This section records a search among 11 crystals that contain magnesium for one with a bulk modulus of 128.68 GPa, within 5.00 GPa. Each candidate was calculated in turn with r2SCAN in the unnamed plane-wave code. For each candidate, the mean nearest-neighbour distance is already known from earlier calculations. I collect these values in the following table.

| candidate | mean nearest-neighbour distance (Å) |
|---|---|
| MgZnO2 (P-4m2) | 1.968 |
| Mg2GaAgSe4 (I-42m) | 2.486 |
| MgHfO3 (P4/mbm) | 2.099 |
| Mg5ZnSe6 (P4/mmm) | 2.699 |
| MgZnO2 (Cmmm) | 1.945 |
| MgTe (R3m) | 2.799 |
| Mg3Sb2 (P-3m1) | 2.878 |
| Lu2MgHfO6 (R3) | 2.081 |
| NaMgBi (P4/nmm) | 3.057 |
| MgGa2Se4 (I-4) | 2.443 |
| MgZr2As3Cl (P4/mmm) | 2.659 |

For crystals that contain magnesium, earlier results indicate that a larger mean nearest-neighbour distance mostly goes with a smaller value of bulk modulus, and I chose the candidates with this in mind. My first calculation was for NaMgBi. The result is 26.37 GPa. That is too low, so I turned next to a crystal with a smaller mean nearest-neighbour distance: MgGa2Se4, whose mean nearest-neighbour distance is 2.443 Å. It gives 38.00 GPa. The result lies below the target, so the next candidate was MgZnO2 (Cmmm), with a smaller mean nearest-neighbour distance of 1.945 Å. Its result is 126.14 GPa. So this is the crystal that the search was meant to find, reached after three runs.